Among 8 crystals of space group P4_2/mcm, a crystal is sought whose formation energy equals -1.0826 eV/atom to within 0.1000 eV/atom. Candidates are calculated one after the other with r2SCAN in VASP. The mean nearest-neighbour distance of each candidate is known from earlier calculations and is listed below.

| candidate | mean nearest-neighbour distance (Å) |
|---|---|
| FeGePb | 2.697 |
| Sc2O3 | 2.092 |
| Sb2O3 | 2.267 |
| Cs2TiAg2Te4 | 2.968 |
| LaAl2BiO6 | 2.020 |
| K2TiAg2Te4 | 2.916 |
| Y2O3 | 2.240 |
| Bi2O3 | 2.346 |

For crystals of space group P4_2/mcm, earlier results indicate that the formation energy is mostly higher where the mean nearest-neighbour distance is larger. The choice of the next candidate follows this. The first candidate is K2TiAg2Te4, whose formation energy comes out as -0.8258 eV/atom. As the value exceeds the target, the next candidate is chosen with a smaller mean nearest-neighbour distance. This is FeGePb (2.697 Å), which yields 0.3206 eV/atom. Against the rule of thumb, FeGePb lies further from the target than the previous candidate. The mean nearest-neighbour distance alone therefore does not determine the result, and the search proceeds. As the value exceeds the target, the next candidate is chosen with a smaller mean nearest-neighbour distance. This is Bi2O3 (2.346 Å), which yields -1.1493 eV/atom. This identifies the crystal sought, after three runs.